At what biaxial strain in the (100) plane does the strain normal to the plane of Pt2Bi (P4/nmm) equal -0.84 % to within 0.20 %? This is determined by PBE calculations in VASP 6.6.1. Runs can be performed at -1, -0.5, +0.5 and +1 %, and at no other setting.

A first calculation at +1 % returns -1.73 %. Present result: too low. Relevant relation: a crystal that is stretched in a plane usually gets thinner across it. Next setting: +0.5 %. Result at +0.5 %: -0.86 %. With this result the target of -0.84 % is reached within the tolerance, and the search stops.